Which of the crystals that contain gallium reaches a target volume per atom

We search 11 crystals that contain gallium for one with a volume per atom of 10.400 Å³ within 0.600 Å³, calculating the volume per atom with PBE in VASP for one candidate at a time. We list the known mean atomic mass of all candidates below.

| candidate | mean atomic mass (u) |
|---|---|
| GaHg2 (P-62m) | 156.97 |
| ScAlGaN3 (Imm2) | 30.61 |
| Dy4Ga16Co3 (P4/mmm) | 84.45 |
| ScAl4Ga2InN8 (I4mm) | 32.45 |
| Al3Ga2N5 (R-3m) | 29.04 |
| AlGaInAs3 (Cm) | 72.72 |
| Ga3BiN4 (Pm) | 59.27 |
| GaNi2Ru (Heusler) | 72.04 |
| AlGa4In2AuSb8 (Cm) | 106.66 |
| Sc5GaN6 (C2/m) | 31.55 |
| Al8GaInP10 (Pm) | 35.51 |

Earlier results for crystals that contain gallium show that those with a higher mean atomic mass mostly have a larger volume per atom, and this trend guides the choice among the candidates.

Starting with Al3Ga2N5, we find a volume per atom of 8.953 Å³. This is too low, so we turn to a crystal with a higher mean atomic mass: Al8GaInP10, with 35.51 u, gives 21.358 Å³. To bring the value down, we select ScAlGaN3, whose mean atomic mass of 30.61 u is lower, and obtain 10.002 Å³. With this result, the search finds the crystal that matches the target of 10.400 Å³.